Finding the biaxial strain in the (001) plane that gives CaH2CClO3 (C2/m) a chosen strain normal to the plane

For CaH2CClO3 (C2/m), the strain normal to the plane depends on the biaxial strain in the (001) plane. The search seeks a strain normal to the plane of -0.690 %, within 0.200 %. The calculations use VASP 6.6.1 with PBE. The possible settings are -2, -1, +1 and +2 %. Values between them were not calculated.

The first run is made at -2 %. The result is 1.818 %. So far the value was too high. The search moved to +1 % because a crystal that is stretched in a plane usually gets thinner across it. This run gave -0.755 %. The result lies within the tolerance. No further runs were needed.